For WSeS (single layer), the minimum direct gap is to be brought to 1.60 eV, within 0.02 eV, by choosing the biaxial strain in its plane. Calculations with PW91 in FLEUR at different settings settle the question. The geometries were taken from an earlier relaxation with PBE, a method different from the one used here. Calculations are available only at 0, +0.8, +1.6 and +3.2 %, so the answer has to be chosen from among these settings.

We begin at 0 % and obtain 1.70 eV. We started at one end of the available settings, and the value there is too high. Only the settings on the opposite side can help, so the next run uses +1.6 % and yields 1.51 eV. On a straight line through the last two points, the target lies at about +0.84 %. The closest setting we can use is +0.8 %, and there the result is 1.60 eV. This meets the target of 1.60 eV within the tolerance, which ends the search.